There are 12 films with (110) faces to choose from. We want one whose electron affinity is 3.700 eV, to within 0.100 eV. The electron affinity is calculated for each candidate in turn, with GPAW at the PBEsol level. Before these calculations, all structures had been relaxed with r2SCAN.

The band gap of every candidate is already known from earlier calculations. Here they are.

| candidate | crystal structure | film | band gap (eV) |
|---|---|---|---|
| BiAsSe(110) | Pnma | 3.5 Å | 0.41 |
| InSb(110) | zinc blende | 11.5 Å | 0.58 |
| TiRhAs(110) | half-Heusler | 4.1 Å | 0.28 |
| BeSiAs2(110) | I-42d | 7.5 Å | 0.56 |
| AlN(110) | zinc blende | 9.3 Å | 2.65 |
| ZrSeS(110) | Imma | 10.7 Å | 0.55 |
| SrMgSe2(110) | P4/mmm | 8.9 Å | 0.85 |
| LiInO2(110) | I4_1/amd | 6.1 Å | 1.65 |
| Pb2SeS(110) | P4/mmm | 12.0 Å | 1.18 |
| Na2Se(110) | antifluorite | 19.3 Å | 1.94 |
| LiCl(110) | rock salt | 14.3 Å | 5.21 |
| HfSnO4(110) | I4_1md | 4.8 Å | 2.31 |

We pick candidates using earlier results for films with (110) faces. In that group, a larger band gap mostly means a smaller electron affinity.

The first candidate is Na2Se(110). Its electron affinity comes out as 2.682 eV.

Too low. We move to a smaller band gap and try InSb(110) (0.58 eV). The result is 3.873 eV.

The last two results suggest, by a straight line, a band gap of about 0.78 eV. Among those left, SrMgSe2(110) is nearest with 0.85 eV. It yields 3.761 eV.

The result is close enough to the target. So this crystal is the one we wanted.